## Finding the biaxial strain in the (110) plane that gives InP (zinc blende) a chosen in-plane stress

At which biaxial strain in the (110) plane does the in-plane stress of InP (zinc blende) reach -2.0 GPa, within 0.3 GPa? Calculations with HSE06 in the unnamed plane-wave code answer this. Calculations are available only at -2, -1, +1 and +2 %.

At -2 %, the first run gives -2.8 GPa. +1 % comes next and gives 1.4 GPa. It was chosen because the value so far is too low and more stretching needs more tensile stress.

By a straight line through the last two points the target lies at about -1.4 %. The run at -1 %, nearest to it, gives -1.4 GPa. The search ends without a match. Settings -2 % and -1 % are neighbours whose results enclose -2.0 GPa, yet both miss the tolerance. The best available is -1 % (-1.4 GPa), and interpolating between the two gives about -1.4 %.

All runs described above are collected here in order.

| strain (%) | in-plane stress (GPa) |
|---|---|
| -2 | -2.8 |
| 1 | 1.4 |
| -1 | -1.4 |